The task is to find a crystal with a longitudinal speed of sound of 6.99 km/s, within 0.05 km/s, among 9 crystals that contain tantalum. Each candidate is calculated separately with MACE-MPA-0 in MACE 0.3.16. The mean atomic mass of every candidate is already known. The table lists it.

| candidate | structure | mean atomic mass (u) |
|---|---|---|
| Li2Ta2CdO7 | I4/mmm | 50.02 |
| TaRhWMo | F-43m | 140.91 |
| Ta2Hg2O7 | Fd-3m | 79.55 |
| TaVN2 | P-6m2 | 64.98 |
| BaCaTa2O6 | Fm-3m | 63.53 |
| Sr2HfTaO6 | P4/mmm | 63.07 |
| YTaGe2 | Pmc2_1 | 103.78 |
| Ta4GeSnC4 | P3m1 | 96.32 |
| TaCr4CN4 | P3m1 | 45.70 |

Among crystals that contain tantalum, a higher mean atomic mass has in earlier results mostly gone together with a lower longitudinal speed of sound. The search draws on this tendency. The search starts with TaRhWMo. The result is 4.98 km/s. Since the value is too low, the next candidate should have a lower mean atomic mass. For TaVN2 (64.98 u), the result is 6.04 km/s. The result falls short of the target. We therefore turn to TaCr4CN4, whose mean atomic mass of 45.70 u is lower. Its value is 6.97 km/s. The tolerance is satisfied. The search ends with this crystal.